**Finding the pressure at which CsPbI3 (cubic perovskite) reaches a set minimum direct gap**

This search concerns CsPbI3 (cubic perovskite): which pressure gives a minimum direct gap of 1.632 eV, within 0.020 eV? Each run is an HSE06@PBE calculation in GPAW 26.7.0. Structural relaxation was done beforehand, with PBEsol. The settings available for the runs are 0, 0.5, 1 and 2 GPa, and no others.

Run one is at 0 GPa. It gives 1.735 eV. The value from the first run, made at the extreme setting, is too high. With only one direction left, we take 0.5 GPa next. The result is 1.634 eV. With 1.634 eV at 0.5 GPa, the target is met. In total we needed two runs.